The share of As replaced by Sb is sought at which Ga4As3P (P-43m) has a density of 5.282 g/cm³ within 0.020 g/cm³. Each run is a PBEsol calculation in Quantum ESPRESSO. Runs can be performed at 0, 33.3, 66.7 and 100 % and at no other setting.

A first run at 100 % yields 5.363 g/cm³. Since the first run, at an extreme setting, came out too high, only the settings on one side remain. Setting 66.7 % follows and gives 5.279 g/cm³. The target 5.282 g/cm³ is met within the tolerance, which ends the search after two runs. Interpolated between runs, 5.282 g/cm³ corresponds to about 67.9 %.